We sought the thickness of a film with (10-10) faces at which the minimum direct gap of ZnS (wurtzite) reaches 2.22 eV, within 0.01 eV, using PBEsol calculations in GPAW 26.7.0. Runs are available at 6.6, 9.8, 13.1 and 16.4 Å and at no other settings.

Starting at 9.8 Å, we obtain 2.27 eV.

The value is too high. A further run at 13.1 Å was needed to determine the direction of the trend, and gives 2.22 eV.

With the target of 2.22 eV now matched within the tolerance, the search ends after two runs.